The aim of this series of runs is to find the biaxial strain in the (111) plane at which the band gap of ZnSe (zinc blende) reaches 1.77 eV, within 0.03 eV. Each run is a G0W0@LDA calculation in ABINIT. The calculations start from crystal structures that had previously been relaxed with PBE. Because runs are possible only at -1, 0, +1 and +2 %, any setting outside this list lies beyond what the data set can address.

A first calculation at 0 % returns 1.83 eV.

The value is above the target. Since one run alone does not tell in which direction to go, a second one follows at -1 %, giving 1.86 eV.

A linear estimate from the last two runs places the target near +2.0 %, so the next run is made at the nearest available setting, +2 %. It yields 1.57 eV.

Since the target falls between the values obtained at 0 % and +2 %, a run is made at +1 %, which lies between those settings. It gives 1.70 eV.

Although the target of 1.77 eV lies between the results of 0 % and +1 %, which are neighbours among the available settings, neither result is within the tolerance, so no setting was found. Of the two, 0 % is closer, at 1.83 eV, and a straight line through both results reaches the target near +0.5 %.